Crystals of space group R3m screened by effective electron mass

Question: which of the 11 crystals of space group R3m has an effective electron mass of 0.171 mₑ, within 0.010 mₑ? The effective electron mass is calculated with PBE in Quantum ESPRESSO, one candidate at a time. Band gap of the candidates, from earlier calculations:

| candidate | band gap (eV) |
|---|---|
| MgScGaO4 | 3.1 |
| Al6GaP7 | 1.6 |
| Mg2Zn3Se2S3 | 1.5 |
| Al2In2AsP3 | 1.2 |
| MgPbTeSe | 0.5 |
| KNaLi2I2Cl2 | 3.4 |
| Mg5Te4S | 1.8 |
| GaBSbP | 0.7 |
| Al6GaSb7 | 0.6 |
| NaCNO | 4.4 |
| Al6GaAs7 | 1.2 |

Earlier results for crystals of space group R3m show that those with a larger band gap mostly have a larger effective electron mass. This guides the choice among the candidates. For Al2In2AsP3, the first candidate, the effective electron mass is 0.100 mₑ. The result falls short of the target. Next: Mg5Te4S, whose band gap is larger (1.8 eV). Result: 0.230 mₑ. The last two results, joined by a straight line, place the target near a band gap of 1.5 eV. Mg2Zn3Se2S3, with 1.5 eV, comes nearest and gives 0.168 mₑ. The result matches the target 0.171 mₑ, so this is the crystal looked for. The search stops after three runs.